The lattice parameter a of HgTe (zinc blende) and the share of Te replaced by S that delivers it

The question is simple: for which share of Te replaced by S does the lattice parameter a of HgTe (zinc blende) come to 6.40 Å, within a margin of 0.03 Å? Calculations with Stillinger-Weber in LAMMPS 22 Jul 2025 supply the answer. Only certain settings are open to the calculations here, namely 0, 25, 50, 75 and 100 %.

Starting at 25 %, we obtain 6.31 Å. Too low, then. Since one result says nothing about the direction of change, a further run follows at 50 %, producing 6.15 Å. The linear estimate from the two latest runs is about 11 %. Running at 0 %, the nearest possible setting, gives 6.46 Å. No setting meets the target of 6.40 Å. It lies between the values for the adjacent settings 0 % and 25 %, and both fall outside the tolerance. 0 % comes closest, with 6.46 Å. A simple linear interpolation puts the crossing point at around 10 %.

The table that follows brings together every run mentioned so far, in the order in which it was made.

```json
[
  {"share replaced (%)": 25, "a (Å)": 6.31},
  {"share replaced (%)": 50, "a (Å)": 6.15},
  {"share replaced (%)": 0, "a (Å)": 6.46}
]
```